At which strain along [0001] under uniaxial stress does the mean nearest-neighbour distance of AlGa5N6 (R3) reach 1.9427 Å, within 0.0006 Å? Calculations with PBE in VASP 6.6.1 answer this. We can run the calculation at -1.6, -0.8, 0, +0.8 and +1.6 % only.

The first run is at 0 %. It gives 1.9400 Å. The result is too low. Recall that stretching a crystal usually moves its atoms apart. We therefore try +1.6 % and get 1.9450 Å. Draw a straight line through the last two results. It meets the target near +0.86 %. So the next run is at +0.8 %, which gives 1.9427 Å. This meets the target 1.9427 Å. No further runs are needed.